In this example we had 13 crystals that contain oxygen and wanted to find one with a volume per atom of 16.16 Å³, within 0.50 Å³. We calculated the volume per atom with r2SCAN in the unnamed code, one candidate at a time. The table below lists the mean atomic mass of each candidate, which was already known before the search.

| candidate | mean atomic mass (u) |
|---|---|
| NaLaZr2O6 (P4/mmm) | 44.0 |
| KSn2BiO6 (Fm-3m) | 58.1 |
| Zr2Ge2SO (P4mm) | 62.6 |
| SrAlGaGe2O8 (P3) | 35.2 |
| BaSrCa2Sb2O (Imm2) | 80.7 |
| Y3ScO (Pm-3m) | 65.5 |
| CaTi2PbO6 (Pmm2) | 43.9 |
| ZrHf2NbO8 (R3m) | 55.8 |
| Zr2TiSiO8 (Cmmm) | 32.2 |
| SrGeO3 (cubic perovskite) | 41.6 |
| ScGa11Ge6O30 (P1) | 36.0 |
| MgZn2O3 (P6_3mc) | 33.8 |
| YAlO3 (R-3c) | 32.8 |

We used a trend seen in earlier results for crystals that contain oxygen: those with a higher mean atomic mass mostly had a larger volume per atom. This guided which candidate we picked. As the first candidate we took YAlO3. The result was 10.09 Å³. Too low. We moved to a crystal with a higher mean atomic mass and chose NaLaZr2O6, at 44.0 u. Its result was 13.93 Å³. A straight line through the last two results put the target at a mean atomic mass of about 50.5 u. Of the candidates left, ZrHf2NbO8 came nearest (55.8 u), and it gave 10.71 Å³. Here the rule of thumb failed: the result for ZrHf2NbO8 was further from the target than before. Other things besides the mean atomic mass played a part, so we went on. Since the value was too low, the next candidate needed a higher mean atomic mass. We took Y3ScO (65.5 u), which gave 23.18 Å³. We drew a straight line through the last two results. It reached the target at a mean atomic mass of about 60.0 u, so we took KSn2BiO6, the closest remaining candidate at 58.1 u. It gave 13.22 Å³. Using a linear estimate from the last two results, we expected the target at a mean atomic mass of about 60.3 u. Among the remaining candidates, Zr2Ge2SO was nearest, at 62.6 u. It gave 16.16 Å³. This crystal met the target of 16.16 Å³ within the tolerance, so we stopped.